Target maximum zone-centre phonon frequency without LO shift of FeNi (CsCl type): scan over pressure

The question was at which pressure the maximum zone-centre phonon frequency without LO shift of FeNi (CsCl type) would come to 209 cm⁻¹, with a tolerance of 1 cm⁻¹. Calculations with PBE in VASP 6.6.1 were used to answer it. Runs were limited to 0, 2.5, 5 and 7.5 GPa, and the answer was sought among these settings only.

Starting at 0 GPa, the calculation returned 203 cm⁻¹. The opening run sat at one end of the range of settings, and its result was too low. That left settings on one side only, and the run at 2.5 GPa that followed gave 210 cm⁻¹. This met the requirement, and no further runs were made. From interpolation between the runs, the setting for exactly 209 cm⁻¹ was estimated at about 2.14 GPa.